Setting the volume per atom of WMoS4 (P-6m2) by varying the biaxial strain in the (0001) plane

At which biaxial strain in the (0001) plane does the volume per atom of WMoS4 (P-6m2) reach 18.2 Å³, within 0.1 Å³? Calculations with PET-OMat-S+D3(BJ) in UPET 0.3.1 answer this. Runs can only be done at -2, -1, 0, +1 and +2 %. Nothing in between is available.

We start at -2 % and obtain 17.0 Å³. The value so far is too low. Since stretching a crystal usually gives it more volume, the next run moves to -1 %, which gives 17.3 Å³. Joining the last two results by a straight line gives about +2.0 % for the target. At +2 %, the nearest setting, the result is 18.1 Å³. This lies within the tolerance, and the search ends.